We look for the pressure at which BaTiSO2 (P4/mmm) has a lattice parameter c of 4.743 Å, within 0.005 Å, using MACE-MPA-0+D3(BJ) in MACE 0.3.16. Runs are possible only at the following settings: 0, 2.5, 5 and 7.5 GPa.

We start at 0 GPa and obtain 4.783 Å.

Because pressure usually shortens the lattice parameters, a value that is too high calls for 5 GPa next. This run gives 4.707 Å.

A linear estimate from the last two runs puts the target near 2.6 GPa. We run at 2.5 GPa, the closest setting available, and get 4.743 Å.

This result is close enough to 4.743 Å, so we stop here.